## Biaxial strain in the (100) plane needed for a chosen in-plane stress in Cu3Ag3Sn2 (Pmm2)

At which biaxial strain in the (100) plane does the in-plane stress of Cu3Ag3Sn2 (Pmm2) reach -1.2 GPa, within 0.2 GPa? Calculations with LDA in VASP are used to find out. For this, the options are -1.5, -0.75, +0.75 and +1.5 %, with nothing outside that list.

Run one is at -1.5 % and comes out at -2.4 GPa. So far the result is too low, and more stretching needs more tensile stress. That points to -0.75 %, and the run there gives -1.1 GPa. That is within tolerance of the target, so the search stops here after two runs. Interpolated between the runs, the precise target of -1.2 GPa corresponds to about -0.808 %.